This section finds, by PBEsol calculations in VASP, the biaxial strain in the (11-20) plane at which the maximum zone-centre phonon frequency without LO shift of MgZnTe2 (P3m1) comes within 1 cm⁻¹ of 241 cm⁻¹. Calculations are available only at 0, +1.5, +3 and +4.5 %.

The search begins at +1.5 % with a result of 255 cm⁻¹. This is too high. The direction of the dependence is not yet known, so a second run is made at 0 %. It gives 263 cm⁻¹. A straight line through the last two results puts the target near +4.1 %. At +4.5 %, the nearest setting available, the value is 241 cm⁻¹. This meets the target within the tolerance. No further runs were made.